Searching crystals of space group R-3m that contain fluorine for a target elastic constant C44

Here there are 15 crystals of space group R-3m that contain fluorine, and the goal is the one whose elastic constant C44 comes to 81 GPa, within 2 GPa. Each candidate is calculated separately with PBEsol, using Quantum ESPRESSO. To start with, this is the formation energy of each candidate from earlier calculations:

```
candidate  formation energy (eV/atom)
CaPbF4                         -3.139
NaHF2                          -2.289
NaInF4                         -2.614
SrCdF4                         -3.048
LiHF2                          -2.377
Cs2ClF                         -2.327
NaScF4                         -3.546
LaAgF4                         -2.987
YOF                            -3.962
NaYF4                          -3.673
NaInF2                         -2.118
SrMgF4                         -3.609
LaOF                           -3.902
BaHgF4                         -2.602
BaCdF4                         -2.961
```

Among earlier results for crystals of space group R-3m that contain fluorine, those with a higher formation energy mostly have a lower elastic constant C44, so that is what guides the choice here.

We start with SrMgF4, and its elastic constant C44 comes out as 54 GPa.

We're below the target, so we pick YOF, whose formation energy of -3.962 eV/atom is lower. That gives 81 GPa.

This is the one we wanted, and the search ends after two runs.